Which of 14 crystals that contain beryllium has a band gap of 6.08 eV, within 0.30 eV? This was determined by calculating the band gap of one candidate at a time in VASP 6.6.1 with r2SCAN+D3(BJ).

For each candidate, formation energy is already known from earlier calculations and is listed here:

<table>
<tr><th>candidate</th><th>structure</th><th>formation energy (eV/atom)</th></tr>
<tr><td>BeBr2</td><td>Ibam</td><td>-1.3175</td></tr>
<tr><td>BeS</td><td>wurtzite</td><td>-1.2603</td></tr>
<tr><td>BeCl2</td><td>CdI2 type</td><td>-1.3945</td></tr>
<tr><td>BeCu3S4</td><td>P-43m</td><td>-0.5187</td></tr>
<tr><td>Be2BrCl3</td><td>Cm</td><td>-1.5642</td></tr>
<tr><td>BeS</td><td>P-3m1</td><td>-1.1316</td></tr>
<tr><td>BeCu3Te4</td><td>P-43m</td><td>-0.1124</td></tr>
<tr><td>Be2IBr3</td><td>Cm</td><td>-1.2002</td></tr>
<tr><td>BeCd5Se3S3</td><td>P3m1</td><td>-0.7200</td></tr>
<tr><td>La2Be3P4</td><td>P-6m2</td><td>-0.7843</td></tr>
<tr><td>BeCl2</td><td>Ibam</td><td>-1.6497</td></tr>
<tr><td>Be4IBr6Cl</td><td>Pm</td><td>-1.2976</td></tr>
<tr><td>Be2Br3Cl</td><td>Cm</td><td>-1.3981</td></tr>
<tr><td>BeCl2</td><td>fluorite</td><td>-0.5217</td></tr>
</table>

Among crystals that contain beryllium, band gap mostly falls as formation energy rises according to earlier results. This trend was used to pick the next candidate.

For BeCd5Se3S3, taken as the first candidate, 1.26 eV is obtained. To bring the result up, Be2BrCl3 was tried, having a lower formation energy of -1.5642 eV/atom. It gives 6.65 eV. The linear estimate based on the last two points gives a formation energy of about -1.4749 eV/atom. Among the candidates not yet calculated, Be2Br3Cl is closest at -1.3981 eV/atom. It gives 6.14 eV. This is therefore the crystal that was being looked for, with the target of 6.08 eV met within tolerance.